For Zn2PCl (P3m1), we need the biaxial strain in the (0001) plane at which its band gap comes to 0.431 eV within 0.004 eV. We find it with HSE06 runs in VASP. The structures had been relaxed beforehand with PBE+D3(BJ). Runs can only be done at -0.75, 0, +0.75 and +1.5 %.

A first run at +1.5 % returns 0.482 eV. Since the opening run used a limiting setting and its value was too high, only one side is left to try. Running 0 % next gives 0.432 eV. This lies within the tolerance of the target, so the search ends after two runs.